# Which of the crystals that contain rubidium has the wanted volume per atom: work so far

This search covers 12 crystals that contain rubidium. The aim is a volume per atom of 18.559 Å³, with a tolerance of 0.900 Å³, and the volume per atom is computed with PET-OMAD-S in UPET for one candidate at a time.

Below is the mean atomic mass of each candidate, which is available before any of the new calculations.

| candidate | structure | mean atomic mass (u) |
|---|---|---|
| CsRbCl2 | P-3m1 | 72.3 |
| RbKW2O6 | Fm-3m | 58.8 |
| Rb4Br3Cl | Pm-3m | 77.1 |
| Rb4Br3F | Pm-3m | 75.1 |
| RbZn4As3 | P4/mmm | 71.5 |
| RbTaO3 | C2/m | 62.9 |
| Rb2NaInF6 | Fm-3m | 42.3 |
| RbKH2 | P4/mmm | 31.6 |
| Rb2HgO2 | I4/mmm | 80.7 |
| RbInSe2 | R-3m | 89.6 |
| Rb2TlSbCl6 | Fm-3m | 71.0 |
| RbOs2O6 | Fd-3m | 62.4 |

Within crystals that contain rubidium, earlier results link a higher mean atomic mass to a larger volume per atom in most cases. This relation shapes the choice of candidates.

For the first candidate, RbOs2O6, the result is 14.353 Å³. This falls short of the target. A candidate with a higher mean atomic mass is needed, and Rb2TlSbCl6, with a mean atomic mass of 71.0 u, gives 34.704 Å³. A straight line through the last two results puts the target at a mean atomic mass of about 64.2 u. Of the remaining candidates, RbTaO3 (62.9 u) comes nearest, and it gives 16.515 Å³. The search has ended without a match. Taken together, the results so far and the rule that guided the search place the wanted crystal at mean atomic mass between 62.9 u and 71.0 u, but none of the untried candidates falls in that range. The nearest result came from RbTaO3, at 16.515 Å³.